We seek the biaxial strain in its plane at which GeSe (single layer) attains an electron affinity of 3.686 eV to within 0.005 eV, determining it through LDA calculations in GPAW 26.7.0. It should be kept in mind that the available settings are limited to 0, +0.5, +1 and +1.5 %.

The search begins at 0 %, where the result is 3.589 eV.

A value that is too low at the very end of the range leaves only the settings on one side to be tried, and the search accordingly moved to +0.5 %, where the result was 3.606 eV.

The last step went in the right direction but not far enough, so the next run is made further on, at +1.5 %, giving 3.686 eV.

This lies within the tolerance, and the search ended there.